The task: find the pressure at which CoW5 (Cmmm) has a lattice parameter b of 12.928 Å, within 0.006 Å. We use PBEsol in VASP 6.6.1 for each run. The calculations can be done at 0, 2.5, 5 and 7.5 GPa. No other settings are available.

The first try is at 0 GPa, and it gives 13.007 Å.

The last value was too high. Since pressure usually shortens the lattice parameters, the right move is toward 5 GPa. The result there is 12.929 Å. The search ends here, after two runs, since this result meets the target within the tolerance.